**Search over share of Cs replaced by Tl for a target lattice parameter b in CsPbBr3 (Pnma)**

The aim here is to find the share of Cs replaced by Tl at which CsPbBr3 (Pnma) has a lattice parameter b of 4.6289 Å, within 0.0050 Å. The lattice parameter b was calculated with AM05 in SIESTA 5.4.2. Runs could be performed only at 0, 25, 50 and 75 %.

Starting at 50 %, we obtain 4.5680 Å. The value is below the target. Since one run alone cannot tell us which way to go, we tried 25 % next and obtained 4.5939 Å. The value approached the target without reaching it, so the next run is further along, at 0 %. This yields 4.6273 Å. The result falls within the tolerance, which completes the search after three runs.

The table below lists all runs described above, in the order in which they were carried out.

\begin{tabular}{lr}
\hline
share replaced (\%) & b (Å) \\
\hline
50 & 4.5680 \\
25 & 4.5939 \\
0 & 4.6273 \\
\hline
\end{tabular}